Which of 11 crystals that contain sulfur has an elastic constant C11 of 98.4 GPa, within 2.0 GPa? The elastic constant C11 is calculated for one candidate at a time with MACE-MPA-0 in MACE.

The table lists the volume per atom of each candidate, taken from earlier calculations.

| candidate | volume per atom (Å³) |
|---|---|
| BaZrS3 (P6_3/mmc) | 26.550 |
| Mg5TeS4 (R-3m) | 19.320 |
| Na3SeS2 (P4/mmm) | 20.178 |
| BeHgS2 (R3m) | 20.195 |
| AlAg2BS4 (I-4) | 19.026 |
| MgCd2SeS2 (P3m1) | 26.520 |
| CsCrS2 (R-3m) | 22.911 |
| Al2CS (R3m) | 15.620 |
| CdSnTeS (R3m) | 27.109 |
| Au4SO (P-43m) | 20.872 |
| Mg3Te2S (P-3m1) | 23.612 |

Within crystals that contain sulfur, the elastic constant C11 is mostly lower where the volume per atom is larger. Earlier results show this trend. It guides which candidate comes next.

1. Starting with Al2CS gives 227.8 GPa.
2. The result is above the target. The next candidate should have a larger volume per atom. Mg3Te2S, at 23.612 Å³, gives 83.7 GPa.
3. By a straight line through the last two results, the target lies at a volume per atom of about 22.797 Å³. Among those not yet calculated, CsCrS2 is closest, with 22.911 Å³. Its result is 98.5 GPa.

This crystal is the match. The search took three runs.